Pressure and the mean nearest-neighbour distance of Fe3Pt (Cu3Au type)

PBE calculations in VASP 6.6.1 locate the pressure that gives Fe3Pt (Cu3Au type) a mean nearest-neighbour distance of 2.612 Å, within 0.002 Å. The available runs cover 0, 3, 6, 9 and 12 GPa and no settings in between.

At 9 GPa, the first run yields 2.601 Å. The current result is too low, and pressure usually brings the atoms closer together. The search therefore tries 3 GPa next and obtains 2.626 Å. The linear estimate from the last two runs puts the target near 6.4 GPa. We run the closest setting, 6 GPa, and get 2.613 Å. That result meets the tolerance, and the search ends after three runs.